This memo describes a search for the biaxial strain in the (001) plane at which TiTa4VC4 (C2/m) has a mean nearest-neighbour distance of 2.1596 Å, within 0.0004 Å. Each run is a calculation with PET-OMat-S in UPET. The available settings are limited to -1, 0, +1 and +2 %, and no runs are possible between or beyond them.

The first run, at 0 %, gives 2.1562 Å. With the result too low, the choice of the next setting follows from the fact that stretching a crystal usually moves its atoms apart. Running +2 % gives 2.1605 Å.

With the target between the results at 0 % and +2 %, the run at +1 % comes next and gives 2.1596 Å. That result is close enough to 2.1596 Å, and the search stops.

The runs discussed so far are summarized below, in the sequence in which they were performed.

| strain (%) | mean nearest-neighbour distance (Å) |
|---|---|
| 0 | 2.1562 |
| 2 | 2.1605 |
| 1 | 2.1596 |